For KScSn2O6 (Amm2), a volume per atom of 12.77 Å³ is wanted, with a tolerance of 0.07 Å³. The pressure is changed from run to run, and the volume per atom is calculated each time with PET-OMat-S+D3(BJ) in UPET. For this question, the settings at which runs can be carried out are 0, 4, 8 and 16 GPa, and no others.

The search is started at 4 GPa, where 13.13 Å³ is obtained. So far the result is too high. It is known that pressure lowers the volume per atom. Accordingly, 8 GPa is tried next, and 12.79 Å³ is obtained. The value of 12.79 Å³ found at 8 GPa lies within the tolerance, so the search is finished after two runs.